### Search over biaxial strain in the (001) plane for a target mean nearest-neighbour distance in TaNbAsP (Pmm2)

This entry records the search for the biaxial strain in the (001) plane at which the mean nearest-neighbour distance of TaNbAsP (Pmm2) reaches 2.555 Å, within 0.001 Å. Each run is a PBE calculation performed in VASP. Calculations are available only at the following settings: -1.5, -0.75, 0, +0.75 and +1.5 %.

At 0 %, the initial calculation yields 2.569 Å.
So far the result is too high. It is known that stretching a crystal usually moves its atoms apart. The search therefore moves to -1.5 %, which yields 2.555 Å.
This lies within the tolerance around the target of 2.555 Å, and the search ends after two runs.